Looking through crystals of four elements for a given shear modulus

Which of 15 crystals of four elements has a shear modulus of 20 GPa, within 5 GPa? To find out, the shear modulus is calculated with PET-OMat-S in UPET 0.3.1 for one candidate at a time.

As a starting point, earlier calculations supply the mean nearest-neighbour distance of each candidate, summarised below.

```
candidate     structure  mean nearest-neighbour distance (Å)
Pd3Pt2IrGe3          Pm                                2.517
AlInAg2Se4         P2_1                                2.490
Zr6HfRuN8          P2/m                                2.242
Li2InBS4            I-4                                2.144
Cd2Au3Pd2Si3       P2/m                                2.593
CrMoC2S2           P2/m                                2.059
Cr2W2PN3           P3m1                                2.144
AlCoNiIr          F-43m                                2.531
CoNi2Mo2Si4        P3m1                                2.355
Ni3Pt5Si6Ge2         Pm                                2.380
TaNbSiC             R3m                                2.326
MgZnCd4Te6           Cm                                2.776
Li2Cr3SO8          R-3m                                1.882
Al2GaAsP2          Imm2                                2.406
TiRuBi2O6           R-3                                2.081
```

We know from earlier results that, within crystals of four elements, a larger mean nearest-neighbour distance usually comes with a lower shear modulus, and we let this guide the choice.

Our first calculation is for Li2Cr3SO8, and the result is 67 GPa. To bring the value down, the next candidate is Li2InBS4, with a larger mean nearest-neighbour distance, namely 2.144 Å. Its result is 20 GPa. With 20 GPa, Li2InBS4 lies within the tolerance, and the search ends after two runs.